Determining the strain along [100] under uniaxial stress needed for a given volume per atom of Mo2Si3Ge (Amm2)

The task is to find the strain along [100] under uniaxial stress at which Mo2Si3Ge (Amm2) has a volume per atom of 14.07 Å³, allowing a deviation of 0.01 Å³. To do so, we perform calculations with SevenNet-0 in SevenNet. Only the settings -0.8, 0, +0.8 and +1.6 % are available for the calculations.

We begin at +1.6 % and obtain 14.14 Å³. Our result is too high, and we use what is known to decide the next step. As stretching a crystal usually gives it more volume, the appropriate setting is +0.8 %. With it we obtain 14.11 Å³.

Assuming a straight line through the two most recent points, we expect the target at about -0.27 %. The run at 0 %, the nearest available setting, gives 14.08 Å³. The result meets the target of 14.07 Å³ within the tolerance, and no further runs are needed.